Here we search among 12 crystals that contain sulfur for one with a density of 3.0 g/cm³, within 0.1 g/cm³. Each candidate is calculated in turn with BLYP in SIESTA 5.4.2. The mean atomic mass needs no new calculation. The values for all candidates are these:

```
candidate,structure,mean atomic mass (u)
CaMgCuS3,P-62m,37
CdS,rock salt,72
Zn2SO,P-4m2,45
Ca2Mg2CdCuS6,P31m,41
Mg2SeS,P3m1,40
ZnPbSeS,R3m,96
Zn4S3O,P-43m,47
W2SO9,Cmmm,45
Zr4SeS7,R3m,56
K2VCS,P-6m2,35
ZnS,P3_121,49
CaMgCdS3,P-62m,45
```

To choose the next candidate, we rely on a trend seen in earlier results for crystals that contain sulfur: a higher mean atomic mass mostly comes with a higher density.

1. Our first choice is Zn2SO. Its density is 4.4 g/cm³.
2. Too high, so we move to a lower mean atomic mass and try CaMgCuS3 (37 u). Its result is 2.8 g/cm³.
3. Drawing a straight line through the last two points, we expect the target at a mean atomic mass of roughly 38 u. Mg2SeS, with 40 u, is nearest among those left. Its result is 2.5 g/cm³.
4. The rule of thumb fails for Mg2SeS, whose result lies further from the target. So the mean atomic mass is not all that counts. We continue. To bring the result up, we choose Ca2Mg2CdCuS6, whose mean atomic mass is higher at 41 u. The calculation gives 2.9 g/cm³.

Its value matches the target of 3.0 g/cm³ within the tolerance, so this is the crystal the search was meant to find.